Our goal here is a volume per atom of 9.81 Å³ for MgGeO3 (R32), within 0.02 Å³. We vary the biaxial strain in the (11-20) plane and calculate each setting with MACE-MPA-0 in MACE. We can only run calculations at -1.6, -0.8, 0, +0.8 and +1.6 %, so those are the settings we have to work with.

We begin with −0.8 %, which gives 9.91 Å³.

Right now we are too high. Here the physics helps: stretching a crystal usually gives it more volume. That points us to −1.6 %, which gives 9.81 Å³. We now hit 9.81 Å³ within the tolerance, which finishes the search after two runs.